## Search for a wanted effective hole mass among crystals of three elements

We look for a crystal with an effective hole mass of 1.006 mₑ, within 0.060 mₑ, among 12 crystals of three elements. Candidates are calculated one at a time with AM05, using VASP 6.6.1. The calculations were performed on crystal structures previously relaxed with r2SCAN. Previous calculations provide the band gap for all candidates, summarised here.

```
candidate            band gap (eV)
Si8Ge7C (C2)                  0.31
HfSnS4 (Imma)                 0.38
Rb3W2Cl9 (P6_3/mmc)           1.25
Ag2SiTe3 (Cmc2_1)             0.45
ZnCdSe2 (P-4m2)               0.77
Zr3Ge3N8 (C2)                 1.59
MgZn3O4 (Cmc2_1)              1.39
ZnMoO4 (I4_1/a)               1.66
Li3SbS4 (I-43m)               1.89
CaZrO3 (Cmcm)                 3.56
BaFe2S4 (I4/m)                0.41
LiNbO3 (R3c)                  3.47
```

In earlier results for crystals of three elements, the band gap and the effective hole mass mostly rise together, so that a larger band gap tends to mean a larger effective hole mass. The candidates are picked with this in mind.

1. First, LiNbO3 is calculated, giving 1.801 mₑ.
2. That is too high. A candidate with a smaller band gap is needed, so ZnMoO4 (1.66 eV) comes next and gives 3.247 mₑ.
3. The result for ZnMoO4 moved away from the target, against the rule of thumb, so the band gap does not settle the matter on its own. The search continues. Since the value is too high, the next choice is Si8Ge7C, with a smaller band gap of 0.31 eV. The result is 0.209 mₑ.
4. A straight line through the last two results puts the target at a band gap of about 0.66 eV. Of the candidates left, ZnCdSe2 comes nearest, at 0.77 eV, and it gives 0.180 mₑ.
5. For ZnCdSe2, the value moved away from the target rather than toward it. The band gap is therefore not all that counts, and the search goes on. Since the value is too low, the next choice is Zr3Ge3N8, with a larger band gap of 1.59 eV. The result is 0.956 mₑ.

The search ends with Zr3Ge3N8, whose value of 0.956 mₑ meets the target after five runs.